The question was which of 14 crystals that contain boron has a bulk modulus of 75.9 GPa, within 6.0 GPa. I calculated the bulk modulus one candidate at a time with PET-OMAD-S in UPET 0.3.1.

From calculations done before, the mean nearest-neighbour distance of each candidate is as follows:

| candidate | mean nearest-neighbour distance (Å) |
|---|---|
| ScZr3B2C4 (Amm2) | 1.795 |
| ZrV2B6 (R-3m) | 1.943 |
| InBN2 (P-4m2) | 1.777 |
| LuNi2B2C (I4/mmm) | 1.832 |
| BP (wurtzite) | 1.953 |
| AlBSbP (R3m) | 2.140 |
| ScRh3B (Pm-3m) | 2.202 |
| GaInB2N4 (P3m1) | 1.699 |
| V2MoB6 (R-3m) | 1.915 |
| Sc2AlBN4 (P4/mmm) | 1.943 |
| AlGa2BAs4 (P3m1) | 2.309 |
| Ti4B3C (Pm) | 2.035 |
| InBN2 (I-42d) | 1.748 |
| AlB2SbP2 (P3m1) | 2.110 |

To choose, I relied on what earlier results show for crystals that contain boron: where the mean nearest-neighbour distance is larger, the bulk modulus is mostly lower.

First up was Sc2AlBN4, with a result of 193.2 GPa.

Since the result was too high, I moved to a crystal with a larger mean nearest-neighbour distance, ScRh3B (2.202 Å), and got 200.8 GPa.

Contrary to the rule of thumb, ScRh3B ended up further from the target, so other things besides the mean nearest-neighbour distance matter too. To bring the value down, I chose AlGa2BAs4, with a larger mean nearest-neighbour distance of 2.309 Å, and it gave 75.2 GPa.

Since this is within the tolerance, this crystal is the answer, found after three runs.